Choosing among crystals of space group Immm by their Fermi velocities

The task is to find, among 11 crystals of space group Immm, one whose Fermi velocity is 4.98 ×10⁵ m/s to within 0.08 ×10⁵ m/s. Each candidate is calculated separately with r2SCAN in the unnamed code.

The table below lists the volume per atom of every candidate, taken from earlier calculations.

```
candidate  volume per atom (Å³)
VPt2                       14.4
TiNbSi2                    15.1
HfSi2                      15.9
NiCu2                      11.0
Rh2Ir                      13.9
HfNbSi2                    16.6
LiSi                       19.2
NbMo3                      16.1
Cu2Rh                      12.4
ZrNbSi2                    16.9
LiGe                       19.8
```

Among crystals of space group Immm, a larger volume per atom mostly goes with a higher Fermi velocity, according to earlier results. We use this to choose the next candidate.

The first candidate is Cu2Rh, with a Fermi velocity of 3.19 ×10⁵ m/s.

Too low. A larger volume per atom should help, so the next candidate is HfNbSi2, with a volume per atom of 16.6 Å³. It gives 6.53 ×10⁵ m/s.

The linear estimate from the last two results is a volume per atom of about 14.7 Å³. Of the crystals left, VPt2, at 14.4 Å³, is nearest, and it gives 4.94 ×10⁵ m/s.

Since this result lies within the tolerance, this crystal is the one sought.